Adjusting pressure to reach a chosen width of the top valence band in CrI3 (BiI3 type)

I wanted to find the pressure at which the width of the top valence band of CrI3 (BiI3 type) reaches 0.82 eV, within 0.02 eV, using PBE+D3(BJ) calculations in the unnamed plane-wave code. Only the settings 0, 0.3, 0.7, 1.5, 3, 5, 7.5 and 10 GPa are open to me for calculations.

At 0 GPa, the first result was 0.73 eV. Because the first result was too low at the extreme setting, only one side of the range is left to search. I took 3 GPa next and obtained 0.99 eV. A straight line through the last two runs reaches the target at about 1.04 GPa. The nearest available setting is 0.7 GPa, which gave 0.78 eV. The linear estimate from the two latest runs is 1.14 GPa. Taking the nearest setting, 1.5 GPa, I obtained 0.83 eV. The result lies within the tolerance of the target, so no further runs are needed.